For Y2MgTe4 (P-6m2), I'm looking for the biaxial strain in the (0001) plane that gives a density of 4.091 g/cm³ ± 0.009 g/cm³, using PBE in VASP 6.6.1. The settings we could run are -1, 0, +1 and +2 %. Nothing in between was computed.

Starting point 0 %, result 4.144 g/cm³. Stretching a crystal usually lowers its density. Given that the value is too high, +2 % is the sensible next setting, and it gives 4.024 g/cm³.

A straight line through the last two runs reaches the target at about +0.9 %. The nearest available setting is +1 %, which gives 4.085 g/cm³. Good enough. The search ends here, after three runs in total.